The aim is to find the pressure at which the lattice parameter b of Sr2Cl2O (Cmmm) reaches 13.550 Å, within 0.040 Å. Calculations with PBE in Quantum ESPRESSO answer this. Only the settings 0, 1.5, 3 and 6 GPa are accessible in the calculations.

The search begins at 0 GPa, which gives 13.824 Å. The value obtained so far was too high. It is known that pressure usually shortens the lattice parameters. The next run therefore used 1.5 GPa, on the side this points to. It gave 13.635 Å. The target has not yet been reached in this direction. Continuing to 6 GPa gives 13.137 Å. Since the results at 1.5 GPa and 6 GPa bracket the target, 3 GPa is chosen next. It yields 13.458 Å. No available setting gives a result within the tolerance. The target of 13.550 Å is bracketed by the neighbouring settings 1.5 GPa and 3 GPa. Of these, 1.5 GPa comes closest, with 13.635 Å. A straight line through the two results meets the target at roughly 2.2 GPa.

For reference, the following table gathers the runs in their original order.

```json
[
  {"pressure (GPa)": 0, "b (Å)": 13.824},
  {"pressure (GPa)": 1.5, "b (Å)": 13.635},
  {"pressure (GPa)": 6, "b (Å)": 13.137},
  {"pressure (GPa)": 3, "b (Å)": 13.458}
]
```